We ask at which biaxial strain in the (001) plane the density of Mn3Sn (I4/mmm) reaches 8.376 g/cm³, within 0.010 g/cm³, and answer this with PBEsol calculations in VASP. Runs are available at 0, +1.2, +2.4 and +3.6 % and at no other settings.

A first run at 0 % returns 8.635 g/cm³. The value so far is too high. Since stretching a crystal usually lowers its density, the next run moved to +1.2 %, which gave 8.537 g/cm³. Following a straight line through the two most recent runs, we expect the target around +3.2 %. At +3.6 %, the nearest available setting, we obtain 8.370 g/cm³. This is within the tolerance of the target value, so the search ends here after three runs.